Aim: to find the strain along [100] under uniaxial stress at which the uniaxial stress of CoPtSi2 (Pmc2_1) reaches 2.93 GPa, within 0.40 GPa. Method: PBE calculations in VASP. The available settings are limited to -2.4, -1.2, +1.2 and +2.4 %, and each run uses one of these.

Run 1, at −2.4 %, gives −2.67 GPa. The current result is too low. It is known that more stretching needs more tensile stress, so the search moves to −1.2 %, where the value is −1.41 GPa. On a linear estimate the target lies at about +2.9 %. Of the settings available, +2.4 % is nearest. It gives 3.74 GPa. Bracket: −1.2 % to +2.4 %. Next run at +1.2 %, within the bracket: 1.77 GPa. The target of 2.93 GPa falls between the results for +1.2 % and +2.4 %, which are neighbouring settings, and no available setting lies between them. Both results miss the tolerance. The better of the two is +2.4 %, with 3.74 GPa, and a straight-line estimate puts the target at about +1.9 %.